At which biaxial strain in the (001) plane does the minimum direct gap of Na4TeO5 (P-1) reach 2.14 eV, within 0.01 eV? Calculations with PBEsol in GPAW 26.7.0 are used to find it. The available settings are 0, +1.2, +2.4 and +3.6 %, and runs at any other setting are not possible.

Starting at 0 % gives 2.25 eV.

The value from the first run, taken at a range limit, exceeds the target. The search continues on the one open side with +1.2 %, which gives 2.19 eV.

A linear estimate from the last two runs puts the target near +2.2 %. The next run is at +2.4 %, the closest setting available, and gives 2.14 eV.

This matches the target within tolerance. Three runs in total.

All runs from the text above, in order of execution, are collected in the table below.

```
strain (%)  minimum direct gap (eV)
0                              2.25
1.2                            2.19
2.4                            2.14
```